Among 15 crystals of space group Pm, a crystal with a Debye temperature of 215 K, within 10 K, is sought. Calculations with PET-MAD-S 1.6 in UPET are carried out for one candidate after another. The following table lists the candidates together with their mean nearest-neighbour distance, taken from earlier calculations.

```
candidate      mean nearest-neighbour distance (Å)
ZrTiSiGe                                     2.582
Zr3Hf5Si8                                    2.568
Si8Ge6Sn3Pb3                                 2.501
Ti2PtMoSi4                                   2.466
Zr5HfN4                                      2.284
K6Au2Si3Ge5                                  2.791
Si4Ge2SnC                                    2.189
GaIn3N4                                      2.063
Al3GaSbAs3                                   2.487
Sb4Te4SeS                                    2.828
Ti2PdPtSi4                                   2.464
Lu4AlGaIn4N10                                2.266
In6SbAs5                                     2.652
HfTaC2                                       2.256
Al2Ga2P3N                                    2.154
```

A trend known from earlier results for crystals of space group Pm was used: a larger mean nearest-neighbour distance mostly goes with a lower Debye temperature.

The first candidate is Si4Ge2SnC, and its Debye temperature comes out as 432 K. The last value lies above the target. Moving to a larger mean nearest-neighbour distance, ZrTiSiGe (2.582 Å) is calculated, and 473 K is obtained. Contrary to the rule of thumb, ZrTiSiGe lies further from the target. The mean nearest-neighbour distance alone therefore does not decide the result, and the search goes on. A crystal with a larger mean nearest-neighbour distance is required, as the last value is too high. Sb4Te4SeS, whose mean nearest-neighbour distance is 2.828 Å, yields 150 K. The straight line through the two latest results indicates a mean nearest-neighbour distance of about 2.778 Å. Among those left, K6Au2Si3Ge5, at 2.791 Å, is nearest. It yields 191 K. A crystal with a smaller mean nearest-neighbour distance is required, as the last value is too low. In6SbAs5, whose mean nearest-neighbour distance is 2.652 Å, yields 218 K. The target of 215 K is matched within the tolerance by this crystal, and the search was closed after five runs.